Determination of the biaxial strain in the (001) plane at which CdTe (zinc blende) attains a specified mean nearest-neighbour distance

The mean nearest-neighbour distance of CdTe (zinc blende) is to be brought to 2.816 Å, within 0.001 Å, by adjusting the biaxial strain in the (001) plane. Each run is a bond-order calculation in LAMMPS. Results can be obtained at 0, +0.5, +1 and +1.5 % and at no other setting.

The search begins at 0 %, which gives 2.808 Å. Given that stretching a crystal usually moves its atoms apart, a value that is too low points towards +1 %. The run at that setting gives 2.816 Å. That result lies within the tolerance, and the search is complete.